This search varies the biaxial strain in the (001) plane for KAl2TlF8 (Cmmm). The target is a density of 4.45 g/cm³, give or take 0.01 g/cm³. The calculations use PET-OMat-S in UPET. We can run at -1, 0, +1 and +2 %. No other settings are possible.

The search begins with a run at 0 %, which gives 4.38 g/cm³. So far the result is too low. Since stretching a crystal usually lowers its density, the next run uses −1 %. The result is 4.45 g/cm³. This is close enough to the target of 4.45 g/cm³. The search is complete.